The task is to find, among 13 crystals of three elements, a crystal whose band gap is 0.52 eV to within 0.10 eV. Each candidate is calculated separately using GPAW 26.7.0 with LDA. For the structures I used geometries previously relaxed with HSE06. For every candidate I already have the mean atomic mass, given in this table.

| candidate | structure | mean atomic mass (u) |
|---|---|---|
| AlCuO2 | R-3m | 31 |
| Ge3PbTe4 | Cm | 117 |
| Ca3Mg5C16 | Fmmm | 18 |
| ZnSiSb2 | I-42d | 84 |
| Y3InO6 | R3 | 48 |
| ZnMoO4 | P2/c | 38 |
| Mg4Te3S | Cm | 64 |
| Ga2In3P5 | I-4m2 | 64 |
| Sc5GaN6 | C2/m | 32 |
| Mg2PN3 | Cmc2_1 | 20 |
| ScVO4 | I4_1/amd | 27 |
| SiC2N4 | Pn-3m | 15 |
| AlCuS2 | R-3m | 39 |

Earlier results for crystals of three elements show that those with a higher mean atomic mass mostly have a smaller band gap, and I used this to guide my choice.

The first candidate is Y3InO6, with a band gap of 3.58 eV. The value is above the target. I therefore chose Ge3PbTe4, with its higher mean atomic mass of 117 u, and got 0.50 eV. This crystal is the one that matches the target of 0.52 eV, so the search is complete.